Matching a chosen bulk modulus within a set of crystals that contain vanadium

We calculate the bulk modulus of 9 crystals that contain vanadium with MACE-MPA-0 in MACE 0.3.16, one candidate at a time, until one comes within 5.0 GPa of 127.8 GPa. The table below lists the volume per atom of each candidate, taken from earlier calculations.

```
candidate	volume per atom (Å³)
Ti2NbVN4 (C2/m)	9.6
ScVSi2Ge2 (Amm2)	15.7
LuV2BiO8 (I-4)	12.5
VSi2 (P6_222)	12.6
V2MnCoSb2 (R3m)	16.5
VCoNiSi3 (R3m)	13.5
V3CN2 (Amm2)	9.6
NbV2B2C (P-3m1)	10.4
Hf2VN3 (P2/m)	10.9
```

The search draws on a trend seen in earlier results for crystals that contain vanadium: a larger volume per atom mostly comes with a lower bulk modulus.

For NbV2B2C, the first candidate, we get 282.0 GPa.

That is too high, so we move to a crystal with a larger volume per atom: ScVSi2Ge2, at 15.7 Å³. It gives 100.6 GPa.

Since we fell short, the next choice is VCoNiSi3, with a smaller volume per atom of 13.5 Å³. Its result is 157.2 GPa.

The search ends here without a match. Based on the results so far and the rule that guided the search, the wanted crystal should have a volume per atom between 13.5 Å³ and 15.7 Å³, but none of the untried candidates falls in that range. The closest result came from ScVSi2Ge2, at 100.6 GPa.